# Selection of a crystal by ionisation energy from films that contain aluminium

Calculations with PBE in SIESTA are made for one candidate at a time, to find which of 13 films that contain aluminium has an ionisation energy of 6.601 eV within 0.100 eV. All calculations were performed on structures relaxed with PBEsol. Values of the band gap, obtained in earlier calculations, are given for each candidate in the following table.

| candidate | crystal structure | film | band gap (eV) |
|---|---|---|---|
| InAlN2(11-20) | P3m1 | 8.3 Å | 1.099 |
| Sc3Al2N5(100) | C2/m | 17.6 Å | 0.868 |
| AlInAs2(11-20) | R3m | 6.2 Å | 0.417 |
| AlGaInAs3(11-20) | P3m1 | 4.1 Å | 1.762 |
| AlGaIn3As5(11-20) | R3m | 8.4 Å | 1.190 |
| Al3In2As5(11-20) | R3m | 4.1 Å | 1.844 |
| AlGaO3(11-20) | R-3 | 4.9 Å | 2.110 |
| Sc2AlN3(100) | Cmc2_1 | 16.0 Å | 0.962 |
| Al2Ga4BiSbP4(11-20) | – | 8 Å, Bi at the surface | 0.874 |
| AlIn2Sb2As(11-20) | P3m1 | 6.6 Å | 0.331 |
| AlInCdO4(11-20) | R3m | 6.6 Å | 1.382 |
| Na3AlP2(001) | Ibam | 9.0 Å | 1.088 |
| Al4C3(11-20) | R-3m | 5.0 Å | 0.224 |

It is known from earlier results for films that contain aluminium that the ionisation energy is mostly higher when the band gap is larger. The search is directed accordingly.

As the first candidate, Sc2AlN3(100) is calculated, and its ionisation energy comes out as 2.299 eV. As the value is too low, AlGaO3(11-20) is calculated next, its band gap being larger at 2.110 eV. The result is 6.729 eV. A straight line through the last two results places the target at a band gap of about 2.077 eV. Of the remaining candidates, Al3In2As5(11-20) comes nearest (1.844 eV) and gives 5.287 eV. The search ends without a match. The band gap of the wanted crystal is placed between 1.844 eV and 2.110 eV by the results so far and by the rule that guided the search. None of the candidates not yet tried lies in that range. Closest was AlGaO3(11-20), at 6.729 eV.